The strain along [110] under uniaxial stress is sought at which MgZn3O4 (P-4m2) has a band gap of 3.598 eV (tolerance 0.004 eV). Runs are done with PBE0+D3(BJ) in the unnamed plane-wave code. All structures were first relaxed with PBEsol and then used as input. The available settings are limited to 0, +1.5, +3 and +4.5 %, and no runs are possible in between.

Run 1 at +1.5 %: 3.624 eV. The value exceeds the target. To establish which way to go, a run at 0 % follows. It gives 3.650 eV.

A straight line through the two latest points meets the target near +3.0 %, so +3 % is chosen. Result: 3.598 eV. This agrees with the target within tolerance, which ends the search.